This entry tracks the search for the strain along [0001] under uniaxial stress that brings the volume per atom of In2AsP (R3m) to 26.649 Å³, within 0.010 Å³, using PBEsol calculations in VASP. Keep in mind that results exist only at -1, -0.5, 0, +0.5 and +1 %.

At 0 %, the first result is 26.792 Å³. The value so far is too high. Since stretching a crystal usually gives it more volume, the next setting to try is -1 %, which gives 26.648 Å³. It is within the tolerance, so the search is done after two runs. An interpolation between the runs puts the exact value of 26.649 Å³ at about -0.993 %.